Among 10 crystals of space group P3m1 that contain phosphorus, the one with a minimum direct gap of 1.7 eV, within 0.1 eV, was sought. The minimum direct gap was calculated for one candidate at a time with LDA in CP2K. Earlier calculations have provided the formation energy for each candidate. These values are given below.

| candidate | formation energy (eV/atom) |
|---|---|
| Al2AsP | -0.55 |
| Al6As3P2N | -0.55 |
| Al4AsP3 | -0.59 |
| Ca2PCl | -1.77 |
| Al4SbAs2P | -0.41 |
| Al3SbP2 | -0.42 |
| ScAlP2 | -0.73 |
| AlBSbP | -0.09 |
| GaBSbP | -0.03 |
| Al2BP3 | -0.33 |

For crystals of space group P3m1 that contain phosphorus, earlier results indicate that the minimum direct gap is mostly smaller where the formation energy is higher. This was taken into account when the candidates were chosen.

For Al4SbAs2P, the first candidate, the calculation gave 0.6 eV. A crystal with a lower formation energy was needed after this low value, and Ca2PCl, at -1.77 eV/atom, was calculated, giving 1.9 eV. As the value exceeded the target, ScAlP2, whose formation energy is higher at -0.73 eV/atom, was calculated next and gave 1.7 eV. With this, the sought crystal was found after three runs in total.